This page records a search for the biaxial strain in the (100) plane that brings the volume per atom of NaFeO2 (C2/m) to 11.237 Å³ (tolerance 0.020 Å³), using PBE in GPAW. The only settings available for runs are 0, +0.8, +1.6 and +2.4 %.

First run: 0 %, result 10.912 Å³. The result so far is too low. Since stretching a crystal usually gives it more volume, I moved to +1.6 %, which gives 11.136 Å³.

By a straight line through the two latest results the target lies at about +2.32 %. At +2.4 %, the closest available, I get 11.247 Å³. That is within the tolerance, so the search ends here.